# Finding the share of Co replaced by Ni that gives Co4Rh (Immm) a target mean nearest-neighbour distance

This search looks for the share of Co replaced by Ni that brings the mean nearest-neighbour distance of Co4Rh (Immm) to 2.4590 Å within 0.0020 Å, using MACE with MACE-MPA-0. Calculations are possible at 0, 25, 50, 75 and 100 %, and at no other settings.

At 50 %, the first calculation comes out at 2.4657 Å. This is too high. To find out which way the value moves, we make a second run at 100 % and get 2.4803 Å.

A linear estimate from the last two runs suggests 27 %. The nearest setting on offer is 25 %, and it gives 2.4545 Å. The search ends without a match. The target 2.4590 Å lies between the results for 25 % and 50 %, which are neighbouring settings, but neither result is within the tolerance. The closest is 25 %, with 2.4545 Å. A straight line between the two results reaches the target at about 35 %.

The table below lists every run described above, in the order they were carried out.

<table>
<tr><th>share replaced (%)</th><th>mean nearest-neighbour distance (Å)</th></tr>
<tr><td>50</td><td>2.4657</td></tr>
<tr><td>100</td><td>2.4803</td></tr>
<tr><td>25</td><td>2.4545</td></tr>
</table>